This report follows a search among 12 films with (001) faces. The target is a maximum atomic spin moment of 7.0 μB within 0.3 μB, and we calculate each candidate with WC in FLEUR MaX-R8.1. We relax the crystal structures with PBEsol before these calculations.

Earlier calculations give the density of states near the Fermi level for each candidate, as the table lists.

```
candidate       crystal structure                     film  DOS within 0.2 eV of the Fermi level (states/eV per atom)
MnO(001)                rock salt                   17.4 Å                                                        0.5
Co2Rh(001)                      –  12 Å, Co at the surface                                                        1.5
MnFe2(001)                   Fmmm                   11.9 Å                                                        1.2
TiVSi(001)                      –    7 Å, V at the surface                                                        1.2
Co(001)                       fcc                   19.0 Å                                                        1.2
Ni2Au5Pd3(001)                  –  12 Å, Ni at the surface                                                        1.1
Fe2Co4Rh3(001)                  –  12 Å, Fe at the surface                                                        1.6
GdP(001)                rock salt                   11.3 Å                                                        0.1
NiCu4Ru2(001)                   –   8 Å, Ru at the surface                                                        1.3
AlGa2Fe4(001)                   –  10 Å, Ga at the surface                                                        0.7
MnFe2Ni3(001)                P2/m                   12.2 Å                                                        1.1
GdY2P3(001)                     –    8 Å, Y at the surface                                                        0.1
```

For films with (001) faces, earlier results show that the maximum atomic spin moment mostly falls as the density of states near the Fermi level rises, with a higher density of states near the Fermi level giving a smaller maximum atomic spin moment. This steers the search.

First we calculate MnO(001) and obtain 4.2 μB. The result is too low, so we move to a crystal with a lower density of states near the Fermi level: GdP(001), with 0.1 states/eV per atom. It gives 7.0 μB. With this result the crystal matches 7.0 μB, and the search stops after two runs.